The question here is the strain along [110] under uniaxial stress at which Sn4PbS5 (I4/mmm) attains a uniaxial stress of -3.29 GPa, within 0.30 GPa, and it is answered by calculations with PBEsol in VASP. Runs could be performed at -2, -1, +1 and +2 % and at no other settings.

Starting at +2 %, the value obtained is 2.66 GPa. Here the value was too high, and more stretching needs more tensile stress. The next setting chosen on that basis was +1 %, giving 1.41 GPa. On a straight line through the two latest results, the target falls at about -2.8 %, and the run at -2 %, the nearest available setting, gives -3.39 GPa. Since this is within the tolerance of the target value, the search was complete after three runs.